A target band gap for AlGaInSb3 (Imm2) and the share of Sb replaced by As that yields it

Which share of Sb replaced by As gives AlGaInSb3 (Imm2) a band gap of 0.197 eV? A result within 0.001 eV counts as a hit. Runs are made with PBEsol in VASP. The runs are limited to 0, 33.3, 66.7, 83.3 and 100 %.

The first run is at 33.3 %. It gives 0.194 eV. Too low so far. A single run cannot show the direction. We therefore try 83.3 %, which gives 0.263 eV. One result at 33.3 % and one at 83.3 % enclose the target. The next setting, 66.7 %, lies between them. It gives 0.197 eV. The value lies within the tolerance. We stop after three runs.